The question addressed is which of 12 crystals that contain vanadium has a Debye temperature of 522.85 K, within 10.00 K. The Debye temperature is calculated one candidate at a time with PET-OMAD-S in UPET 0.3.1.

The volume per atom of each candidate, as known from earlier calculations, is listed in the following table.

| candidate | structure | volume per atom (Å³) |
|---|---|---|
| Ta2V2CN3 | P-6m2 | 9.7 |
| Ta2VCN2 | Pm | 10.7 |
| TaNbVN3 | P3m1 | 10.0 |
| ZrTaV4 | Cm | 15.2 |
| V3WSi2 | Fmm2 | 13.2 |
| Ta3VC2N2 | P3m1 | 10.4 |
| V2O5 | Pmmn | 12.8 |
| TaVN | P4/nmm | 11.3 |
| V2Pd | P4/nmm | 13.5 |
| Sr2VInO6 | P4/mmm | 12.7 |
| TaVN2 | P-6 | 10.2 |
| TaVWC3 | P3m1 | 10.0 |

In choosing candidates, use is made of earlier results for crystals that contain vanadium, in which a lower Debye temperature was mostly found where the volume per atom was larger.

A first calculation was made for TaVN2, giving 596.48 K. That is too high, so the next candidate should have a larger volume per atom: TaVN, with a volume per atom of 11.3 Å³. It gives 527.34 K. This crystal is therefore taken to be the one sought, and the search is concluded after two runs.